### Search for the pressure that gives Na (bcc) a target lattice parameter a

Target: a lattice parameter a of 3.76 Å for Na (bcc), within 0.03 Å, reached by adjusting the pressure. Each run is an r2SCAN+D3(BJ) calculation in VASP. Runs are restricted to the settings 0, 2, 4 and 6 GPa.

The first run is made at 0 GPa. Result: 4.20 Å. The value so far is too high. Since pressure usually shortens the lattice parameters, 2 GPa was run next. It gave 3.92 Å.

A straight line through the last two runs reaches the target at about 3.1 GPa. The nearest available setting, 4 GPa, gives 3.77 Å. With this, the target of 3.76 Å is matched within the tolerance. The search ends here.